I want the mean nearest-neighbour distance of MoP2 (Cmc2_1) to come to 2.263 Å, within 0.001 Å, and I search for the shear strain between [100] and [010] that achieves this with r2SCAN calculations in VASP 6.6.1. You can choose among 0, +1.5, +3 and +4.5 %, since these are the settings at which runs can be done.

The first calculation is at +3 %. It gives 2.256 Å. The value is below the target. With a single run I cannot tell the direction, so I try 0 % next and get 2.263 Å. That is close enough to 2.263 Å, and the search ends.